This part asks at which pressure the minimum direct gap of H2C7S6 (P-1) comes to 0.52 eV, with a tolerance of 0.02 eV. To answer this, calculations were run with LDA in SIESTA 5.4.2. Before these calculations, the crystal structures were relaxed with r2SCAN+D3(BJ), which is another method. No settings other than 0, 2, 4 and 6 GPa can be used in the calculations.

The first run, at 0 GPa, gives 0.88 eV. Since the first result was too high and it came from the setting at the very end of the range, the search had to move in the only direction left. This led to 2 GPa, which gave 0.64 eV. The direction was right, but the step was not large enough, so 4 GPa is tried next and gives 0.52 eV. This is within the tolerance of the target, so the search ends here.